## Matching a set electron affinity within films with (010) faces

Candidates: 8 films with (010) faces. Target: an electron affinity of 1.47 eV, within 0.10 eV. Method LDA, code SIESTA 5.4.2, one candidate per run. Structure relaxation was done separately, with HSE06, before these calculations. Previously calculated band gap for each candidate:

```
candidate	crystal structure	film	band gap (eV)
Al2BAs3(010)	Imm2	22.8 Å	0.66
CaAl2O4(010)	P2_1/m	7.5 Å	4.26
Mg2CdSe3(010)	Cc	6.3 Å	2.21
SrN6(010)	Fddd	11.5 Å	3.44
SnPb4TeSe4(010)	R3m	6.5 Å	0.62
Li3AlGa2O6(010)	Cm	9.2 Å	1.88
Ga2O3(010)	Pbcn	10.0 Å	0.97
SrCa4O5(010)	C2/m	6.8 Å	2.53
```

In earlier results for films with (010) faces, the electron affinity is mostly smaller when the band gap is larger. This is used to choose the next candidate. The first candidate is Mg2CdSe3(010), with a calculated electron affinity of 3.89 eV. This is too high, so the next candidate has a larger band gap: CaAl2O4(010), with 4.26 eV. It gives 1.45 eV. The target value 1.47 eV is met by this crystal, and the search stops.